### Finding a crystal with a target density of states near the Fermi level among films that contain nickel

The aim is to find, among 11 films that contain nickel, one with a density of states near the Fermi level of 0.32 states/eV per atom to within 0.04 states/eV per atom. I compute the density of states near the Fermi level for one candidate at a time using vdW-DF-cx in SIESTA 5.4.2. The table gives the mean nearest-neighbour distance of every candidate, as obtained in earlier calculations.

| candidate | crystal structure | film | mean nearest-neighbour distance (Å) |
|---|---|---|---|
| HfCoNiSi2(100) | I-4m2 | 7.5 Å | 2.32 |
| FeNiPt2(110) | – | 8 Å, Ni at the surface | 2.54 |
| NiSi2(111) | fluorite | 15.6 Å | 2.34 |
| MnNi(110) | CsCl type | 8.3 Å | 2.44 |
| Al4Ni3(001) | C2/m | 4.5 Å | 2.41 |
| AlNi2Pt2Si3(010) | – | 11 Å, Al at the surface | 2.36 |
| NiPt(110) | P4/mmm | 13.3 Å | 2.59 |
| Ni2Pt2Si3Ge(010) | – | 11 Å, Ge at the surface | 2.37 |
| Co3Ni(110) | P4/mmm | 6.9 Å | 2.39 |
| NiPtSi2(010) | – | 11 Å, Si at the surface | 2.35 |
| NiGe(010) | Pnma | 3.5 Å | 2.40 |

In earlier results for films that contain nickel, candidates with a larger mean nearest-neighbour distance mostly showed a higher density of states near the Fermi level. I choose the next candidate accordingly.

FeNiPt2(110) is calculated first and gives 0.86 states/eV per atom. The value lies above the target, so I select MnNi(110), with a smaller mean nearest-neighbour distance of 2.44 Å. I find 0.62 states/eV per atom. Too high. A crystal with a smaller mean nearest-neighbour distance comes next, namely Ni2Pt2Si3Ge(010) at 2.37 Å, which gives 0.39 states/eV per atom. Drawing a straight line through the two most recent results, I place the target at a mean nearest-neighbour distance of about 2.35 Å. Among those left, NiPtSi2(010) (2.35 Å) lies nearest and gives 0.34 states/eV per atom. I therefore take this crystal as the one I was looking for, since its result meets the target within the tolerance. In total I made four runs.